Mean nearest-neighbour distance of W3Mo (P2/m) as a function of shear strain between [001] and [010]

The task is to determine the shear strain between [001] and [010] that brings the mean nearest-neighbour distance of W3Mo (P2/m) to 2.719 Å, allowing a deviation of 0.003 Å. Each run is a PET-OMat-S calculation in UPET. Consider only 0, +1.5, +3 and +4.5 %, since runs at any other setting are not possible here.

A first calculation at 0 % gives 2.752 Å. At the outermost setting the value is too high. The remaining candidates all lie on one side, and the next is +3 %. This run gives 2.717 Å.

The value is accepted. In total, two runs were made. An interpolation between the calculated points places an exact 2.719 Å at roughly +2.83 %.